Determination of the pressure at which SiGeO4 (P2_1) reaches a target lattice parameter c

Target: lattice parameter c of SiGeO4 (P2_1) equal to 4.93 Å, tolerance 0.01 Å. Variable: pressure. Method: r2SCAN. Program: VASP. Runs are available only at the following settings: 0, 2, 4 and 8 GPa.

Run 1, at 0 GPa: 5.09 Å. Because pressure usually shortens the lattice parameters, and the value obtained so far is too high, the search moves to 4 GPa. This run gives 4.93 Å. The tolerance is met. No further runs are made.